To find the strain along [0001] under uniaxial stress that brings the volume per atom of Si3Ge3N8 (R3) to 10.83 Å³ (tolerance 0.01 Å³), we ran a series of PBEsol calculations in GPAW 26.7.0. Only the settings 0, +1.5, +3 and +4.5 % are accessible in the present set of runs.

A first calculation at 0 % results in 10.55 Å³. At this stage the result was too low. It is known that stretching a crystal usually gives it more volume, so +3 % was chosen next, giving 10.73 Å³. Linear estimation from the last two results places the target near +4.7 %, so we ran +4.5 %, which yields 10.82 Å³. The result agrees with the target of 10.83 Å³ within the tolerance, so the search stopped here.